## A search among crystals of three elements for a wanted value of Debye temperature

Among 13 crystals of three elements, I looked for one with a Debye temperature of 452 K (within 10 K), calculating candidates one by one with SevenNet-0 in SevenNet. For guidance, the table gives the known mean atomic mass of every candidate.

| candidate | mean atomic mass (u) |
|---|---|
| NbSi5C6 (P3m1) | 25.45 |
| MnFe2Ni5 (Pmmm) | 57.51 |
| ErVC2 (R-3m) | 60.56 |
| ErAgSn (half-Heusler) | 131.28 |
| MnFe2Ni9 (P-3m1) | 57.91 |
| PdPtSi2 (Pmn2_1) | 89.42 |
| YTaO4 (P2_1) | 55.64 |
| B2AsP (P-4m2) | 31.88 |
| RbHgF3 (cubic perovskite) | 68.61 |
| Al5CoCu3 (P2/m) | 42.72 |
| Li3AgO3 (P4_2/mnm) | 25.24 |
| Hg4Se3S (P-43m) | 133.92 |
| ZrSiC2 (P6_3mc) | 35.83 |

The choice of the next candidate is guided by earlier results for crystals of three elements, in which a higher mean atomic mass mostly coincided with a lower Debye temperature. For the first candidate, ZrSiC2, the Debye temperature comes out as 525 K. Since the result is above the target, I chose a crystal with a higher mean atomic mass, namely YTaO4 (55.64 u), which gave 450 K. This is the crystal in question, and the search ends after two runs.